Which strain along [0001] under uniaxial stress gives KSrCO3F (P-6m2) a volume per atom of 16.09 Å³? A deviation of up to 0.03 Å³ is accepted. The volume per atom is calculated with PBEsol in VASP. Runs are possible only at 0, +1.5, +3 and +4.5 %.

We start at 0 % and get 15.94 Å³. The result is too low, and stretching a crystal usually gives it more volume. So +3 % is the next setting. It yields 16.28 Å³. The linear estimate from the last two runs is about +1.3 %. We take +1.5 %, the nearest available, and obtain 16.10 Å³. The target is 16.09 Å³, and this result lies within the tolerance. We stop here.